The task is to find the pressure at which BaSe (rock salt) has a mean nearest-neighbour distance of 3.2898 Å, to within 0.0020 Å. The calculations use r2SCAN in GPAW. Keep in mind that runs exist only for 0, 0.5, 1 and 1.5 GPa, so the answer must be one of these settings.

The first run, at 0 GPa, gives 3.3295 Å.
Because pressure usually brings the atoms closer together, a result that is too high tells us which side to search on. The next run uses 1 GPa and gives 3.3024 Å.
Drawing a straight line through the last two points gives about 1.46 GPa for the target. The nearest setting we can use is 1.5 GPa. It gives 3.2901 Å.
This is within the tolerance, so the search ends here.